Calculations with M06-HF in VASP are used to identify which of 8 crystals that contain phosphorus reaches a band gap of 5.930 eV, within 0.040 eV, by taking the candidates one at a time. The structures used here were not relaxed with the same method but had been relaxed beforehand with r2SCAN. Below, the candidates are listed together with their mean atomic mass, which is already known.

\begin{tabular}{lr}
\hline
candidate & mean atomic mass (u) \\
\hline
Al2PN (Pmc2\_1) & 24.7 \\
Sn2AsP (R3m) & 85.8 \\
Ga2PN (Pmc2\_1) & 46.1 \\
Al2AsP (R3m) & 40.0 \\
CuPN2 (I-42d) & 30.6 \\
AlGa2InP4 (P-4m2) & 50.6 \\
B2PN (Pmc2\_1) & 16.7 \\
InP (zinc blende) & 72.9 \\
\hline
\end{tabular}

Among crystals that contain phosphorus, a higher mean atomic mass has mostly gone together with a smaller band gap in earlier results, and the search uses this to decide which candidate to try. The search begins with B2PN, which yields 6.319 eV. Since the value lies above the target, we turn to a crystal with a higher mean atomic mass, namely Al2PN with 24.7 u, and obtain 5.943 eV. This crystal is therefore the one the search was looking for.